## A search among crystals of space group P4/mmm for a given density

We search 12 crystals of space group P4/mmm for a density of 2.516 g/cm³. The tolerance is 0.500 g/cm³. Candidates are calculated one after the other with MS2 in GPAW. We already know the mean atomic mass of all candidates. The table shows it.

```
candidate  mean atomic mass (u)
MgZnSe2                      62
Al2Ir                        82
NbSF2                        41
Fe2Co5Ni                     58
Pb2SeS                      131
TaPt                        188
YHF2                         32
CoPt                        127
FeNi                         57
Fe2NiPt                      91
TaCu2Ru                     102
Al2Pt                        83
```

In earlier results for crystals of space group P4/mmm, a higher density mostly comes with a higher mean atomic mass. Candidates are chosen with this in mind.

For Fe2Co5Ni, the first candidate, the density is 8.753 g/cm³. Too high, so a crystal with a lower mean atomic mass is tried: YHF2, at 32 u, which gives 2.651 g/cm³. This is the crystal sought. In total, two runs were made.